This search concerns 9 crystals of space group P3m1, of which one with a maximum zone-centre phonon frequency without LO shift within 10.00 cm⁻¹ of 206.26 cm⁻¹ is to be found. Each candidate is evaluated separately in CP2K with LDA. Earlier calculations provide the volume per atom for every candidate, as shown below.

```
candidate,volume per atom (Å³)
Al4TeSeS2,23.76
Al3P2N,16.44
CuSbS2,21.03
GaIn2Sb3,31.78
InBSb2,24.83
In4TeSeS2,28.06
GaInTeSe,28.73
Al4SbAs2P,23.14
Ga4TeSeS2,23.52
```

Among crystals of space group P3m1, a larger volume per atom has mostly been found together with a lower maximum zone-centre phonon frequency without LO shift in earlier results, and the search is guided accordingly.

A first calculation for In4TeSeS2 gave a maximum zone-centre phonon frequency without LO shift of 265.53 cm⁻¹. To bring the value down, the search moved to a larger volume per atom: GaInTeSe, with 28.73 Å³, gave 259.03 cm⁻¹. As the last result is too high, GaIn2Sb3, with a larger volume per atom (31.78 Å³), was calculated next and gave 210.12 cm⁻¹. The value falls within the tolerance, so the search was stopped at this crystal.